### Band gap across crystals that contain indium: a targeted search

Among 13 crystals that contain indium, one is sought whose band gap lies within 0.04 eV of 2.36 eV. Each candidate is calculated in turn with HSE06@PBE in GPAW. Structural relaxation preceded these calculations and was done with r2SCAN+D3(BJ).

The candidates with their known mean atomic mass are as follows.

| candidate | structure | mean atomic mass (u) |
|---|---|---|
| InSe | R3m | 96.9 |
| In8Se5S3 | P3m1 | 88.1 |
| GaInS2 | R3m | 62.2 |
| In3TeSeS | Cm | 97.2 |
| In6Se5S | Cm | 93.0 |
| GaInSeS | R3m | 73.9 |
| Ga2In2Se3S | P3m1 | 79.8 |
| GaIn3Se3S | Pm | 85.4 |
| GaInS2 | P-6m2 | 62.2 |
| GaIn3Se2S2 | P3m1 | 79.5 |
| In8Se7S | Pm | 94.0 |
| In2SbI | P6_3mc | 119.6 |
| Ga5InS6 | Cm | 54.6 |

Earlier work on crystals that contain indium shows that a higher mean atomic mass is mostly found together with a smaller band gap, and this is used to direct the search. Candidate 1: In6Se5S. Result: 1.09 eV. Below target. Next: Ga5InS6, lower mean atomic mass (54.6 u). Result: 2.37 eV. The result matches the target of 2.36 eV, so this crystal is the one looked for, found after two runs.